Adjusting the shear strain between [001] and [010] to reach a target mean nearest-neighbour distance in ZrHf2TiN4 (C2/m)

For ZrHf2TiN4 (C2/m), the aim was to find the shear strain between [001] and [010] at which the mean nearest-neighbour distance reaches 2.2138 Å, to within 0.0009 Å. The calculations were made with SevenNet-0 in SevenNet 0.13.0. Runs are possible only at the following settings: 0, +1.5, +3 and +4.5 %.

I began at +4.5 %, which gave 2.2055 Å. +3 % was tried next, because the first run, made at the end of the range of settings, gave a value that was too low and left candidates on one side only. It gave 2.2108 Å. A linear estimate based on the last two runs gives about +2.2 %, so I took the nearest available setting, +1.5 %. It gave 2.2155 Å. I was not able to find a setting that reaches the target. The results for +1.5 % and +3 %, which are adjacent among the available settings, bracket 2.2138 Å without either being within the tolerance. The closest result is that of +1.5 %, 2.2155 Å. On a straight line between the two, the target would be reached at about +2.0 %.